Selection by formation energy from crystals that contain tantalum

Candidates are taken from 11 crystals that contain tantalum and calculated one by one with UPET 0.3.1 at the PET-OMat-S level, until one has a formation energy within 0.03 eV/atom of −0.58 eV/atom.

Earlier calculations give the following mean nearest-neighbour distance for each candidate.

| candidate | structure | mean nearest-neighbour distance (Å) |
|---|---|---|
| ZrTaInC | P-6m2 | 2.446 |
| TaNbGa6 | Cmme | 2.703 |
| Ta5MoN6 | P-6m2 | 2.226 |
| Ta3NbIr8 | P3m1 | 2.659 |
| Ta3Nb3P4N2 | P1 | 2.395 |
| TaVTeSe7 | P1 | 2.628 |
| Ta3GeN | Cmcm | 2.268 |
| ZrTa3Si2 | Fmm2 | 2.644 |
| HfTa2N3 | P2/m | 2.211 |
| Ta3NbAl8 | P3m1 | 2.669 |
| TaV2WC4 | C2/m | 2.121 |

Trend used for selection, valid for crystals that contain tantalum: a larger mean nearest-neighbour distance usually goes with a higher formation energy, according to earlier results.

TaVTeSe7 is calculated first. Result: −0.42 eV/atom. This is too high, so a crystal with a smaller mean nearest-neighbour distance is next: ZrTaInC, with 2.446 Å. It gives −0.59 eV/atom. The result matches −0.58 eV/atom, so this crystal is the one sought. The search ends after two runs.